Among 9 crystals of space group P6_3/mmc that contain arsenic, one with a maximum zone-centre phonon frequency without LO shift of 204.53 cm⁻¹, within 7.00 cm⁻¹, is sought. The maximum zone-centre phonon frequency without LO shift is calculated for one candidate at a time at the PBEsol level with VASP 6.6.1.

The volume per atom of each candidate, as known from earlier calculations, is listed in the following table.

| candidate | volume per atom (Å³) |
|---|---|
| K3As | 36.55 |
| MoAs | 15.85 |
| CaAgAs | 21.69 |
| Rb3As | 41.84 |
| Na3As | 24.63 |
| SrIn2As2 | 27.96 |
| CaInAs | 24.65 |
| KZnAs | 25.91 |
| Li3As | 15.69 |

Candidates are selected on the basis that, for crystals of space group P6_3/mmc that contain arsenic, earlier results mostly link a larger volume per atom with a lower maximum zone-centre phonon frequency without LO shift. The search begins with CaInAs, for which a maximum zone-centre phonon frequency without LO shift of 219.83 cm⁻¹ is calculated. A larger volume per atom is sought next because the value is too high, and KZnAs, with a volume per atom of 25.91 Å³, gives 242.83 cm⁻¹. For KZnAs, the deviation from the target increases rather than decreases, which shows that the volume per atom is not all that matters. The search proceeds. A larger volume per atom is sought next because the value is too high, and SrIn2As2, with a volume per atom of 27.96 Å³, gives 205.17 cm⁻¹. With this value, the target of 204.53 cm⁻¹ is reached, and this crystal was taken as the answer after three runs.